This search looks for an isotopically pure lattice thermal conductivity at 300 K of 13.2 W/(m K), within 0.9 W/(m K), among 14 crystals that contain calcium, calculating one candidate at a time with PET-OMAD-S in UPET. For guidance, the mean atomic mass of each candidate is given here.

```json
[
  {"candidate": "CaCdC2O6", "structure": "R-3", "mean atomic mass (u)": 27.25},
  {"candidate": "Sr2CaO3", "structure": "P-3m1", "mean atomic mass (u)": 43.89},
  {"candidate": "Ca3BiN", "structure": "Pm-3m", "mean atomic mass (u)": 68.64},
  {"candidate": "Ca2MgTe3", "structure": "P-3m1", "mean atomic mass (u)": 81.21},
  {"candidate": "CaMg3O4", "structure": "Pm-3m", "mean atomic mass (u)": 22.12},
  {"candidate": "Ca2ZnN2", "structure": "I4/mmm", "mean atomic mass (u)": 34.71},
  {"candidate": "Ca2MgSe3", "structure": "P-3m1", "mean atomic mass (u)": 56.90},
  {"candidate": "CaS", "structure": "rock salt", "mean atomic mass (u)": 36.07},
  {"candidate": "CaBe2N2", "structure": "I4/mcm", "mean atomic mass (u)": 17.22},
  {"candidate": "CaBe2P2", "structure": "P-3m1", "mean atomic mass (u)": 24.01},
  {"candidate": "Ca2AsBr", "structure": "R-3m", "mean atomic mass (u)": 58.75},
  {"candidate": "Sr2CaTe3", "structure": "P-3m1", "mean atomic mass (u)": 99.69},
  {"candidate": "CaCd3F8", "structure": "Pm-3m", "mean atomic mass (u)": 44.11},
  {"candidate": "CaMg2As2", "structure": "P-3m1", "mean atomic mass (u)": 47.71}
]
```

In earlier results for crystals that contain calcium, those with a higher mean atomic mass mostly have a lower isotopically pure lattice thermal conductivity at 300 K. The choice of candidate follows this trend.

The first candidate is Ca2AsBr, with an isotopically pure lattice thermal conductivity at 300 K of 1.5 W/(m K). A lower mean atomic mass should raise the result, so CaMg3O4 (22.12 u) follows and gives 13.1 W/(m K). With this result, the crystal sought is found after two runs.